The aim was to find the biaxial strain in the (001) plane at which the volume per atom of ZnCr2S4 (spinel) reached 17.595 Å³, within 0.020 Å³. This was answered with CHGNet 0.3.0 calculations in the chgnet package. Only the settings -2.4, -1.6, -0.8 and 0 % were available for the runs.

The run at −0.8 % came first and gave 17.865 Å³. With the value so far too high, the search moved to the side indicated by the physics, because stretching a crystal usually gives it more volume. The run at −1.6 % gave 17.729 Å³. The last two runs, joined by a straight line, met the target near −2.39 %. The next run used −2.4 %, as near as was available, and gave 17.606 Å³. That met the target of 17.595 Å³ within the tolerance, so the search stopped.

The following table lists the runs in the order they were made.

| strain (%) | volume per atom (Å³) |
|---|---|
| −0.8 | 17.865 |
| −1.6 | 17.729 |
| −2.4 | 17.606 |